### Finding the biaxial strain in the (001) plane that gives Cs2ZnS2 (Ibam) its target volume per atom

We look for the biaxial strain in the (001) plane that gives Cs2ZnS2 (Ibam) a volume per atom of 30.6 Å³, to within 0.1 Å³, using LDA in Quantum ESPRESSO. We can run the calculations only at 0, +1.5, +3 and +4.5 %.

First run at 0 %: 29.2 Å³.

So far the value is too low, and stretching a crystal usually gives it more volume. This points to +1.5 % as the next setting. It gives 29.9 Å³.

Drawing a straight line through the last two points puts the target near +3.0 %. At +3 %, the nearest option, we obtain 30.6 Å³.

This meets the target of 30.6 Å³, so no further runs are needed.